This part of the data set looks for a crystal among 10 crystals that contain phosphorus whose elastic constant C11 is 83.25 GPa, to within 6.00 GPa. Candidates are calculated one after the other with PET-OMat-S in UPET 0.3.1. Earlier calculations supply the mean nearest-neighbour distance of the candidates, and the table below gathers these values.

| candidate | mean nearest-neighbour distance (Å) |
|---|---|
| MgGeAsP (R3m) | 2.45 |
| Y5P2N3 (R-3m) | 2.56 |
| Al2In5As3P4 (R3m) | 2.54 |
| Ca3Ag3Sb2P (P-6) | 2.87 |
| K2AuPCl6 (Fm-3m) | 2.68 |
| AlIn4Sb2P3 (R3m) | 2.61 |
| ZnRuP2 (R3m) | 2.28 |
| Mg4PbSb2P2 (P4/mmm) | 2.71 |
| MnCdPI (P3m1) | 2.73 |
| B2PN (R3m) | 1.69 |

Since earlier results for crystals that contain phosphorus show that those with a larger mean nearest-neighbour distance mostly have a lower elastic constant C11, the mean nearest-neighbour distance served as a guide in choosing the next candidate.

A first calculation, for Al2In5As3P4, returns 103.57 GPa. Since the value lies above the target, the search moves to a larger mean nearest-neighbour distance and takes AlIn4Sb2P3 (2.61 Å), which yields 80.21 GPa. This crystal is the one that was looked for, and the search stopped here.